This search concerns Ge2BiSb3Te8 (Cm): which pressure brings its change in volume per atom to -7.128 %, within 0.300 %? Each run is a calculation with rev-vdW-DF2 in CP2K 2026.2. The available settings are limited to 1, 2, 3 and 4 GPa, and no runs can be made at other values.

A first run is made at 1 GPa. It gives -2.333 %. The first value, obtained at the extreme setting, exceeds the target. Only one side is left open, and the next run, with 2 GPa, gives -4.372 %. Drawing a straight line through the last two results places the target at about 3.4 GPa. The run is made at 3 GPa, the nearest setting, and gives -6.197 %. The direction was correct but the distance insufficient, so 4 GPa is tried next. It yields -7.795 %. No setting meets the tolerance. The target of -7.128 % lies between the results for 3 GPa and 4 GPa, which are neighbouring settings, but neither result is close enough. The closer of the two is 4 GPa, with -7.795 %. A straight line between the two results reaches the target at about 3.6 GPa.